We want the mean nearest-neighbour distance of MoSiGe (P3_212) to come to 2.6249 Å, give or take 0.0030 Å, and we look for the biaxial strain in the (11-20) plane that does this. Each run is a PET-MAD-S 1.6 calculation in UPET 0.3.1. We can only run the calculation at the following settings: -1.5, -0.75, 0, +0.75 and +1.5 %.

The starting run at 0 % comes out at 2.5972 Å. The current value is too low, and since stretching a crystal usually moves its atoms apart, we choose +1.5 % for the next run. It yields 2.6244 Å. That is within the tolerance, and the search ends here.